### Finding the share of Sn replaced by Ge that gives Sn3Se4S2 (single layer) a chosen ionisation energy

Using PBEsol in GPAW 26.7.0, we search for the share of Sn replaced by Ge at which the ionisation energy of Sn3Se4S2 (single layer) equals 6.009 eV, give or take 0.020 eV. Since calculations could be done at 0, 33.3, 50 and 83.3 % only, the question must be answered among these values.

We begin at 0 % and obtain 6.055 eV. Starting from the end of the range gave a value that was too high. That leaves settings on one side only. With 33.3 % the result is 5.944 eV. The target of 6.009 eV lies between the results for 0 % and 33.3 %, which are neighbouring settings, but neither result is within the tolerance. The closer of the two is 0 %, at 6.055 eV. A straight line between them would reach the target at about 14 %.